## A crystal with a chosen density, picked from crystals of space group P4mm that contain platinum

Search over 13 crystals of space group P4mm that contain platinum for a density of 10.71 g/cm³, within 0.20 g/cm³. Method: MACE-MPA-0. Program: MACE. One candidate per run. The mean atomic mass of each candidate is already known:

| candidate | mean atomic mass (u) |
|---|---|
| FeCo3Ni3Pt | 75 |
| Al5Co2PtRu2 | 65 |
| Fe3NiPt | 84 |
| Co3Cu3Pt2 | 95 |
| CoNi2Pt | 93 |
| Fe3Ni3Pt2 | 92 |
| Hf2ZnPt | 154 |
| NiPtRu2 | 114 |
| Fe2CoPt | 91 |
| Al2CuPt | 78 |
| FeCoNiPt | 92 |
| Fe6Co6NiPt | 67 |
| Mn2Pt3Ir3B2 | 129 |

In earlier data on crystals of space group P4mm that contain platinum, candidates whose mean atomic mass is higher mostly also have a density that is higher. The next pick relies on this.

The first candidate is Co3Cu3Pt2. Its density is 12.37 g/cm³. That is too high. So the next candidate has a lower mean atomic mass: FeCo3Ni3Pt, with 75 u. It gives 10.63 g/cm³. This crystal meets the target. Done.